Which of 15 crystals of space group I4mm has an effective electron mass of 0.863 mₑ, within 0.030 mₑ? To find out, I calculated the effective electron mass for one candidate at a time. I used PBEsol in GPAW. The table below lists the band gap of each candidate. These values come from earlier calculations.

| candidate | band gap (eV) |
|---|---|
| Ba2Ca2BiAsS | 0.371 |
| Na4Zn4SiSe2C | 0.874 |
| TiSnPb2O6 | 2.399 |
| HfSnPb2O6 | 2.308 |
| Cs2Au2I5Cl | 0.404 |
| Cs2AgBiIBr5 | 0.925 |
| HfWO5 | 1.463 |
| Rb2KAsCl5F | 3.441 |
| ZrSnPb2O6 | 2.264 |
| Cs2SiCl5F | 3.693 |
| ZrHfPb2O6 | 2.111 |
| K4Mg4SbAs3 | 1.195 |
| Ca4BiSbO | 0.830 |
| Sr4Cu4Se2SOF4 | 0.757 |
| ZrWO5 | 1.344 |

Among crystals of space group I4mm, a larger band gap mostly goes with a larger effective electron mass. This is known from earlier results. It helps us choose the next candidate.

The first candidate is ZrHfPb2O6. Its effective electron mass comes out as 0.318 mₑ. The last result is below the target. So I looked for a larger band gap. Rb2KAsCl5F has a band gap of 3.441 eV and gives 0.873 mₑ. The result lies within the tolerance. This crystal is the answer, found after two runs.